## Finding a crystal with a chosen band gap among films with (0001) faces

The task is to find, among 10 films with (0001) faces, one with a band gap of 1.43 eV (within 0.07 eV). Candidates are calculated one by one using LDA in Quantum ESPRESSO 7.5. Earlier calculations give the mean nearest-neighbour distance for each candidate:

\begin{tabular}{lrrr}
\hline
candidate & crystal structure & film & mean nearest-neighbour distance (Å) \\
\hline
CdSnO3(0001) & R-3 & 19.7 Å & 2.07 \\
K3P(0001) & P6\_3/mmc & 9.7 Å & 3.22 \\
LiHg3(0001) & P6\_3/mmc & 4.7 Å & 3.01 \\
Al3InO6(0001) & – & 9 Å, In at the surface & 1.82 \\
In2O3(0001) & R-3c & 9.6 Å & 2.06 \\
Ru(0001) & hcp & 6.4 Å & 2.56 \\
LaY2(0001) & – & 9 Å, Y at the surface & 3.44 \\
Si3N4(0001) & P6\_3/m & 7.2 Å & 1.67 \\
LaY(0001) & – & 12 Å, Y at the surface & 3.38 \\
Ti2O3(0001) & R-3c & 4.6 Å & 1.85 \\
\hline
\end{tabular}

Among films with (0001) faces, a larger mean nearest-neighbour distance has mostly gone with a smaller band gap in earlier results. That guides the choice here. First up is Si3N4(0001), with a band gap of 1.86 eV. That is above the target. A crystal with a larger mean nearest-neighbour distance should help, so CdSnO3(0001) (2.07 Å) is next, giving 1.43 eV. That fits the target of 1.43 eV. The crystal is found after two runs.